One of 13 crystals that contain zinc is wanted whose band gap is 2.17 eV within 0.10 eV. The band gap comes from HSE06 runs in VASP 6.6.1, one crystal per run. Before the property calculations, each structure was relaxed with PBEsol.

The mean atomic mass of each candidate, known beforehand, is listed below.

| candidate | mean atomic mass (u) |
|---|---|
| ZnCdSe2 (Cm) | 84 |
| Mg2ZnHgTe4 (Cm) | 103 |
| MgZnCd2O4 (Amm2) | 47 |
| Sc2ZnO4 (spinel) | 31 |
| ZnCdCu4Ge2Te8 (C2) | 100 |
| ZnBeS2 (P3m1) | 35 |
| K2Zn2O3 (P2_1/c) | 37 |
| MgZnCd2TeS3 (Pm) | 67 |
| LiZnAs (half-Heusler) | 49 |
| ZnCdTeSe (Pmm2) | 96 |
| Sc2ZnSnO6 (P-6m2) | 37 |
| Zn4SeS3 (P-43m) | 55 |
| Mg3ZnSe2S2 (P3m1) | 45 |

Among crystals that contain zinc, a higher mean atomic mass has mostly gone with a smaller band gap in earlier results, and the search uses this.

K2Zn2O3 comes first and gives 3.14 eV.

The result is above the target. We move to a higher mean atomic mass and take Zn4SeS3 (55 u), which gives 3.11 eV.

Since that is too high, ZnCdSe2, with a higher mean atomic mass of 84 u, is next. Result: 1.98 eV.

The result is below the target. We move to a lower mean atomic mass and take MgZnCd2TeS3 (67 u), which gives 2.17 eV.

The crystal fits the target 2.17 eV. The search is finished.